# Finding the pressure at which Au (fcc) reaches a target density

At what pressure is the density of Au (fcc) 20.406 g/cm³, to within 0.060 g/cm³? We find out with PBEsol calculations in Quantum ESPRESSO 7.5. Runs are possible only at 0, 3, 6 and 12 GPa.

The first run, at 0 GPa, gives 19.268 g/cm³. Because pressure raises the density, a value that is too low calls for a step toward 6 GPa. That run yields 19.873 g/cm³. A straight line through the last two runs reaches the target near 11.3 GPa. The nearest available setting is 12 GPa, which gives 20.414 g/cm³. This lies within the tolerance, so the search ends after three runs.

The following table gives every run, in the order it was made.

\begin{tabular}{lr}
\hline
pressure (GPa) & density (g/cm³) \\
\hline
0 & 19.268 \\
6 & 19.873 \\
12 & 20.414 \\
\hline
\end{tabular}